# Searching among crystals that contain indium for a target volume per atom

Looking for a volume per atom of 25.1 Å³ within 0.8 Å³ among 10 crystals that contain indium, calculating one candidate at a time with r2SCAN in VASP.

We already have the mean atomic mass for all candidates, listed here:

```
candidate,structure,mean atomic mass (u)
GaIn3As2P2,Cm,78.25
AlInB2Sb4,P-4m2,81.31
NaIn3P2Te2,P-4m2,85.57
Al2Ga5InSb2P6,Fmm2,59.17
In2Pb,antifluorite,145.61
AlIn3P2O10,P1,37.09
InO,I4/mmm,65.41
Al2InNi3,P-3m1,57.48
YSc6InN8,C2/m,36.59
SrVInO4,I4mm,45.34
```

The choice is guided by earlier results for crystals that contain indium, where a higher mean atomic mass mostly came with a larger volume per atom.

Run 1 is SrVInO4, and the volume per atom comes out as 13.1 Å³. Below target. Next is NaIn3P2Te2, with a higher mean atomic mass (85.57 u). Result: 31.3 Å³. Linear estimate: a mean atomic mass of about 71.87 u. The nearest remaining candidate is GaIn3As2P2 at 78.25 u, which gives 25.6 Å³. That matches 25.1 Å³ within the tolerance, so this is our crystal.